The aim is to find the biaxial strain in the (0001) plane at which the density of ZrHfSe4 (P-3m1) equals 6.78 g/cm³ to within 0.02 g/cm³. Calculations were performed with PBE+D3(BJ) in VASP. Within this data set, the setting takes the values -1, 0, +1 and +2 % only.

At 0 %, the first calculation yields 6.67 g/cm³.

It is known that stretching a crystal usually lowers its density. As the value so far is too low, the next run used -1 % and yielded 6.78 g/cm³.

This is within the tolerance, and the search ends after two runs.